Setting the volume per atom of MoN (NiAs type) by biaxial strain in the (0001) plane

For MoN (NiAs type), which biaxial strain in the (0001) plane gives a volume per atom of 9.83 Å³ within 0.01 Å³? Calculations with PBEsol in Quantum ESPRESSO answer this. Results can be obtained only for -0.5, 0, +0.5 and +1 %.

The first run is at 0 %. It gives 9.76 Å³.
The last result was too low. The next step follows because stretching a crystal usually gives it more volume. It is +1 %, which gives 9.89 Å³.
By a straight line through the last two results, the target lies at about +0.54 %. Closest setting: +0.5 %. It gives 9.83 Å³.
The result is close enough to 9.83 Å³. The search ends here, after three runs.

For reference, each run is listed below in sequence.

```
strain (%)  volume per atom (Å³)
0                           9.76
1                           9.89
0.5                         9.83
```